## Matching a set minimum direct gap among films with (110) faces

Target: a minimum direct gap of 2.77 eV, within 0.10 eV, among 10 films with (110) faces. Calculations run one candidate at a time, with LDA in VASP. From earlier calculations, mean nearest-neighbour distance for each candidate is as follows.

| candidate | crystal structure | film | mean nearest-neighbour distance (Å) |
|---|---|---|---|
| Mg2Ge(110) | antifluorite | 9.0 Å | 2.692 |
| ZnSnP2(110) | I-42d | 7.9 Å | 2.355 |
| LiSi2N3(110) | Cmc2_1 | 13.7 Å | 1.741 |
| YScAl2N4(110) | – | 8 Å, Y at the surface | 2.043 |
| In5Bi2Sb3(110) | – | 11 Å, Bi at the surface | 2.797 |
| CdTe(110) | zinc blende | 4.5 Å | 2.715 |
| TiO2(110) | I4_1/amd | 5.3 Å | 1.803 |
| Al2Ga3N5(110) | – | 8 Å, Al at the surface | 1.858 |
| ZrSnS4(110) | Imma | 5.1 Å | 2.423 |
| ScInN2(110) | P4/mmm | 11.3 Å | 2.214 |

Guide for the choice: in earlier results for films with (110) faces, mean nearest-neighbour distance and minimum direct gap mostly move in opposite directions, a larger mean nearest-neighbour distance with a smaller minimum direct gap. ZrSnS4(110) is calculated first and gives 0.94 eV. That is below the target, so the next candidate should have a smaller mean nearest-neighbour distance: TiO2(110), whose mean nearest-neighbour distance is 1.803 Å. It gives 2.81 eV. This is the crystal sought, and the search ends.